I look among 15 crystals of space group P-6m2 for one with a Young's modulus of 127 GPa, to within 6 GPa. Each candidate is calculated in turn with MACE-MPA-0+D3(BJ) in MACE. Earlier calculations give the following formation energy for the candidates:

| candidate | formation energy (eV/atom) |
|---|---|
| AlGaB2N4 | −0.2146 |
| Sc5GaN6 | −1.6944 |
| Lu2YGaO6 | −3.3357 |
| Lu2GaInO6 | −2.9150 |
| ScAlAg2O4 | −2.2365 |
| Ga2TeSe | −0.4497 |
| Ga2SeS | −0.6563 |
| In4SeS3 | −0.5804 |
| LuSc2AlO6 | −3.5128 |
| Y4As2O3 | −2.4043 |
| Al2SeS | −0.7681 |
| InSe | −0.5046 |
| MoTeSe | −0.4628 |
| Sc2GaInO6 | −2.7581 |
| GaInSeS | −0.5649 |

In earlier results for crystals of space group P-6m2, formation energies and Young's moduli mostly move in opposite directions, a higher formation energy with a lower Young's modulus. That guides which candidate I try. I begin with ScAlAg2O4 and get 148 GPa. The result is too high. Next is Sc5GaN6, with a formation energy of −1.6944 eV/atom, which is higher. It gives 198 GPa. For Sc5GaN6 the value went the wrong way despite its formation energy, so the rule of thumb does not hold every time. The search continues. Since the value is too high, I pick AlGaB2N4, whose formation energy is higher at −0.2146 eV/atom. Result: 123 GPa. This crystal meets the target of 127 GPa, and the search is over.